## Selecting from films with (010) faces by ionisation energy

Runs with PBE in VASP are used to find a crystal with an ionisation energy of 4.8 eV, within 0.1 eV. There are 10 films with (010) faces to choose from, and they are calculated one at a time. Before these calculations, all structures were relaxed with PBEsol. For each candidate, the band gap is already known from previous calculations. The table collects these values.

| candidate | crystal structure | film | band gap (eV) |
|---|---|---|---|
| SiGe(010) | Ama2 | 11.1 Å, H-capped | 1.090 |
| TaAlO4(010) | Pbcn | 5.6 Å | 4.519 |
| ZnSiS3(010) | Cc | 5.6 Å | 1.738 |
| HfTiO4(010) | P2_12_12 | 5.1 Å | 2.994 |
| Si5Ge(010) | Imm2 | 11.6 Å, H-capped | 0.947 |
| Al2GaAs3(010) | Imm2 | 12.1 Å | 0.985 |
| Si3Ge3SnC(010) | Cm | 3.8 Å | 0.656 |
| LiAuTe4(010) | P2/c | 8.8 Å | 0.666 |
| MgGeN2(010) | Pna2_1 | 13.3 Å | 2.240 |
| LiAsSe2(010) | Cc | 13.5 Å | 0.636 |

For films with (010) faces, earlier results link band gap and ionisation energy. A higher value of one mostly comes with a higher value of the other. The choice of candidates follows this.

Candidate 1 is MgGeN2(010), with an ionisation energy of 5.5 eV.

The result is too high. So the search turns to a smaller band gap. The choice is SiGe(010), at 1.090 eV. Its result is 4.8 eV.

The result matches the target of 4.8 eV within the tolerance. The search ends with this crystal.